Finding the share of Te replaced by S that gives MgZnCd2Te4 (I-4) a chosen density

For MgZnCd2Te4 (I-4), we search for the share of Te replaced by S that gives a density of 4.3 g/cm³ within 0.1 g/cm³. The calculations use PET-OMat-S in UPET 0.3.1. The available settings are 0, 25, 50, 75 and 100 %, and no others.

At 50 %, the first run yields 4.6 g/cm³.

To find the direction from a value that is too high, we add a run at 75 %, which yields 4.3 g/cm³. This is close enough to the target of 4.3 g/cm³, which ends the search after two runs.